## Selecting a crystal with a target cohesive energy from crystals of space group P3m1

The aim is to identify, among 8 crystals of space group P3m1, one with a cohesive energy of 5.2 eV/atom within 0.1 eV/atom, and to this end the candidates are calculated one at a time with AFQMC in the unnamed plane-wave code. Before these calculations were carried out, the crystal structures had been relaxed with a different method, r2SCAN.

Already known for each candidate is the mean atomic mass, which the following table lists.

```
candidate  mean atomic mass (u)
LiAlTe2                      72
AlInAsP                      62
GaAgO2                       52
AlAgO2                       42
GaAlN2                       31
AgGaS2                       60
LiInTe2                      94
AlAgSe2                      73
```

Earlier results for crystals of space group P3m1 show that those with a higher mean atomic mass mostly have a lower cohesive energy, and this trend guides the choice of candidates. The first candidate is GaAgO2, and its cohesive energy is calculated to be 4.2 eV/atom. Because the value is below the target, GaAlN2 is tried next, since its mean atomic mass of 31 u is lower. It returns 5.2 eV/atom. This crystal thus meets the target of 5.2 eV/atom, which concludes the search.